## Screening crystals of space group P-1 by formation energy

Here the task is to find, among 14 crystals of space group P-1, a crystal with a formation energy of -2.17 eV/atom, within 0.08 eV/atom. The formation energy is calculated in MACE 0.3.16 with MACE-MPA-0, candidate by candidate.

From earlier calculations, the volumes per atom of the candidates are as follows.

\begin{tabular}{lr}
\hline
candidate & volume per atom (Å³) \\
\hline
HfSiGe2O8 & 9.91 \\
KLi3PbO4 & 12.92 \\
MnP4 & 14.33 \\
Sc8AlInN10 & 11.32 \\
Rb4SnO4 & 23.89 \\
Rb4SiO4 & 20.90 \\
Si2GeSnO8 & 9.49 \\
Rb4GeO4 & 22.17 \\
Nb2Cu3O8 & 12.18 \\
SrCdAs2O7 & 14.49 \\
ZrSi2GeO8 & 9.58 \\
Cr2WMoSi8 & 12.89 \\
Y4Al2Si4SnPb & 21.67 \\
LiZnP2HO7 & 10.76 \\
\hline
\end{tabular}

Earlier results for crystals of space group P-1 show that those with a larger volume per atom mostly have a higher formation energy. This relation guides the choice among the candidates.

1. The calculation for the first candidate, MnP4, yields -0.37 eV/atom.
2. Too high a result calls for a smaller volume per atom. The choice falls on Si2GeSnO8, whose volume per atom is 9.49 Å³, and it gives -2.22 eV/atom.

This crystal meets the target, and the search ends after two runs.